Question: at which biaxial strain in the (110) plane does the mean nearest-neighbour distance of Au2Pb (cubic Laves) reach 2.973 Å, within 0.002 Å? We answer this with WC calculations in GPAW. The list of possible settings is fixed: 0, +1.2, +2.4 and +3.6 %. Runs at other settings are not possible.

The search begins at 0 %, with a result of 2.989 Å. Run one sat at the edge of the available settings. The value it gave was too high. So the search can only move one way from here. Next up is +1.2 %, which gives 2.974 Å. The result falls within the tolerance. The search is done, with two runs in total.